The effective electron mass of crystals that contain niobium and the choice of a candidate

Among 12 crystals that contain niobium, a crystal is sought whose effective electron mass is 0.78 mₑ, within 0.07 mₑ. Each candidate is calculated in turn with r2SCAN, using VASP 6.6.1. Before these calculations, the structures were relaxed with PBEsol, which is not the method used here.

The table below lists the minimum direct gap for each candidate, taken from earlier calculations.

```
candidate            minimum direct gap (eV)
NaNbSe2 (P6_3/mmc)                       1.4
NbNO5 (P4/nmm)                           2.9
LuNbSi2O8 (I-4m2)                        3.4
Rb2TaNbO6 (Pm)                           2.9
TaNbAl2S8 (C2)                           1.9
ScNbPb2O6 (Amm2)                         3.0
Nb4Co4SiGe3 (P-43m)                      1.6
Ba2ScNbO6 (Pmm2)                         1.6
K3TaNb2O9 (Cm)                           2.8
Cs2TaNbO6 (P4/mmm)                       1.7
Na2TaNbO6 (R3)                           3.1
YNbGe2O8 (I-4)                           3.4
```

Within crystals that contain niobium, earlier data show that crystals with a larger minimum direct gap mostly also have a larger effective electron mass. This is used to direct the search.

The calculation for Cs2TaNbO6, the first candidate, gives an effective electron mass of 0.43 mₑ. The value lies below the target. The next candidate has a larger minimum direct gap: TaNbAl2S8, at 1.9 eV, which gives 0.80 mₑ. At 0.80 mₑ, the result for TaNbAl2S8 meets the target of 0.78 mₑ, and the search ends after two runs.